Runs with PBEsol in Quantum ESPRESSO 7.5 determine the biaxial strain in the (0001) plane at which GaBP2 (P3m1) has a phonon-limited hole mobility at 300 K in the strained plane of 586.9 cm²/(V s), within 10.0 cm²/(V s). For the mobility, the bands were fitted to HSE06 in VASP, and the electron–phonon couplings come from a GGA in Quantum ESPRESSO. Runs are possible at 0, +1, +2 and +3 % only.

Starting at +1 %, the calculation gives 669.7 cm²/(V s). Too high so far. Since one run cannot show the direction, the search tries 0 % next, which gives 757.0 cm²/(V s). A straight line through the two latest results meets the target near +1.9 %. The closest available setting is +2 %, which gives 582.8 cm²/(V s). With this result inside the tolerance, the search concludes after three runs.

The following table gives all runs in the order in which they were made.

```
strain (%)  phonon-limited hole mobility at 300 K in the strained plane (cm²/(V s))
1                                                                             669.7
0                                                                             757.0
2                                                                             582.8
```